**Finding the biaxial strain in the (001) plane that gives TaW2Mo2 (C2/m) a chosen volume per atom**

Here the biaxial strain in the (001) plane serves as the setting to be tuned. The goal is a volume per atom of 15.82 Å³ for TaW2Mo2 (C2/m), within 0.03 Å³, as calculated with PBEsol in VASP. The search is restricted to -0.8, 0, +0.8 and +1.6 %, since runs are possible at these settings alone.

At -0.8 %, the result is 15.77 Å³.

The value obtained so far was too low. It is known that stretching a crystal usually gives it more volume. The next run therefore used 0 %, on the side this points to. It gave 15.90 Å³. The target of 15.82 Å³ lies between the results for -0.8 % and 0 %. These two settings are neighbours among those available. Neither result lies within the tolerance. The closer of the two is -0.8 %, with 15.77 Å³. A straight line between the two results reaches the target at about -0.49 %.